## The ionisation energy of films that contain silicon and a search for a set value

Goal: an ionisation energy of 5.52 eV, within 0.10 eV, among 11 films that contain silicon. Candidates are calculated singly with HSE06@PBE in GPAW. Before these calculations, all structures were relaxed with a different method, PBE. From earlier calculations, the candidates have the following band gaps:

\begin{tabular}{lrrr}
\hline
candidate & crystal structure & film & band gap (eV) \\
\hline
MgSiN2(11-20) & P3m1 & 6.2 Å & 3.13 \\
Si3GeO8(100) & Cmmm & 9.1 Å & 4.83 \\
Si3N4(0001) & – & 7 Å, N at the surface & 3.26 \\
Si4Ge(100) & C2/m & 16.9 Å, H-capped & 1.50 \\
SiS2(110) & I-42d & 8.0 Å & 3.47 \\
SiGe5(11-20) & P3m1 & 4.0 Å, H-capped & 2.53 \\
LiSi2N3(110) & Cmc2\_1 & 4.6 Å & 4.50 \\
Si5Se2S8(110) & – & 10 Å, Se at the surface & 3.14 \\
Si15Sb2N18(0001) & – & 7 Å, Sb at the surface & 2.25 \\
Si4SO7(110) & – & 12 Å, S at the surface & 4.35 \\
Si3Sn(11-20) & R3m & 4.1 Å, H-capped & 2.69 \\
\hline
\end{tabular}

Guide for the search: in earlier results for films that contain silicon, a larger band gap mostly came with a higher ionisation energy. The first candidate is Si4SO7(110), with an ionisation energy of 7.96 eV. This is too high, so the next candidate has a smaller band gap: SiGe5(11-20), at 2.53 eV. It gives 5.37 eV. A straight line through the last two points reaches the target at a band gap near 2.64 eV. Closest among the rest is Si3Sn(11-20), with 2.69 eV, giving 5.47 eV. This crystal is the one sought, and the search ends.